Task for Zn4SeS3 (Amm2): tune the share of Zn replaced by Mg until the volume per atom hits 22.49 Å³, within 0.10 Å³. All runs use PBE in VASP. We can run the calculations only at 0, 25, 50 and 75 %.

The run at 0 % gives 21.01 Å³. The first run sits at an end of the available settings and comes out too low. That leaves settings on one side only. Next is 25 %, which gives 21.74 Å³. Drawing a straight line through the last two points puts the target near 51 %. At 50 %, the nearest option, we obtain 22.47 Å³. The result falls within the tolerance, and the search ends.